Crystals of three elements selected by mean nearest-neighbour distance

Among 11 crystals of three elements, one with a mean nearest-neighbour distance of 2.01 Å within 0.04 Å is sought. Candidates are calculated one after another using SevenNet-l3i5 in SevenNet 0.13.0. Already known for all candidates is the mean atomic mass, shown in the table below.

```
candidate  structure  mean atomic mass (u)
ZrSi2O6         C222                 27.04
HgCdTe2          R3m                142.05
Ti2Cr2C3        C2/m                 33.68
ZrTaC2        P4/mmm                 74.05
Pb2TeSe         Pmmm                155.24
HfTa2C3         C2/m                 96.07
MgSc2O4       I4/mmm                 25.46
Lu3GaO6           R3                 69.06
Ni5CuRu        P-6m2                 65.44
Nb5Ga2W        P-4m2                 98.48
TiBiO3           R3m                 60.97
```

Among crystals of three elements, a higher mean atomic mass has in earlier results mostly gone together with a larger mean nearest-neighbour distance, and the selection follows this relation. The first candidate is HfTa2C3, with a mean nearest-neighbour distance of 2.24 Å. Since the result is too high, ZrTaC2 is chosen next for its lower mean atomic mass (74.05 u). Its calculation yields 2.28 Å. The result for ZrTaC2 moved away from the target, contrary to the rule of thumb, so the mean atomic mass does not determine the outcome alone. The search continues. A result above the target calls for a crystal with a lower mean atomic mass. The next candidate, TiBiO3 (60.97 u), gives 2.02 Å. This crystal is therefore the one sought, and the search ends.